**Finding the biaxial strain in the (110) plane that gives In (I4/mmm) a chosen Drude plasma energy**

What biaxial strain in the (110) plane brings the Drude plasma energy of In (I4/mmm) to 10.418 eV? We accept anything within 0.008 eV and find it with PBE+D4 calculations in VASP. The settings we can run are 0, +0.5, +1 and +1.5 %, and those are the only ones available to us.

The first run is at 0 %, and it gives 10.540 eV. Since the first run sat at one end of the range and its value was already too high, there is only one direction left to go. So we move to +1 %, which gives 10.414 eV. That is within the tolerance of the target, so the search ends here.